**Setting pressure to obtain a target effective electron mass for MgH2 (rutile)**

Runs with PW91 in FLEUR MaX-R8.1 were made to find the pressure at which MgH2 (rutile) had an effective electron mass of 0.495 mₑ, within 0.005 mₑ. The crystal structures had been relaxed with PBE before these calculations. The workflow allowed runs at 0, 4, 8 and 16 GPa and at no other settings.

Starting at 16 GPa, the calculated value was 0.618 mₑ. A value that was too high came from the first run, which had used the setting at the end of the range. The search therefore continued with 8 GPa on the only side left, and this run gave 0.534 mₑ. A straight line through the last two runs reached the target at about 4.3 GPa. The nearest setting available was 4 GPa, which gave 0.506 mₑ. Continuing in the same direction, the next run was made at 0 GPa. The result was 0.481 mₑ. Between the neighbouring settings 0 GPa and 4 GPa the result crossed the target of 0.495 mₑ, but neither setting gave a value within the tolerance, so no setting was found. The closest was 4 GPa at 0.506 mₑ. On a straight line between the two results, the target was reached at about 2.2 GPa.